Locating a target lattice parameter a among crystals with the cubic perovskite structure

The question here is which of 8 crystals with the cubic perovskite structure has a lattice parameter a of 5.775 Å, within 0.060 Å. The lattice parameter a is calculated with LDA in CP2K, one candidate at a time.

The candidates and their known mean atomic mass are these:

| candidate | mean atomic mass (u) |
|---|---|
| LaCuO3 | 50.09 |
| RbPbBr3 | 106.48 |
| CsBiO3 | 77.98 |
| SnPbO3 | 74.78 |
| CsCdCl3 | 70.33 |
| RbCdBr3 | 87.52 |
| PbTiO3 | 60.61 |
| AlGaO3 | 28.94 |

Since earlier results for crystals with the cubic perovskite structure show that a higher mean atomic mass mostly goes with a larger lattice parameter a, this trend serves as a guide in the search.

The search opens with CsCdCl3, whose lattice parameter a is 5.155 Å.

That falls short, so a crystal with a higher mean atomic mass is next. For RbCdBr3, with a mean atomic mass of 87.52 u, we find 5.402 Å.

This is too low, so we turn to a crystal with a higher mean atomic mass: RbPbBr3, with 106.48 u. It gives 5.748 Å.

This is the crystal that was sought, so the search ends here.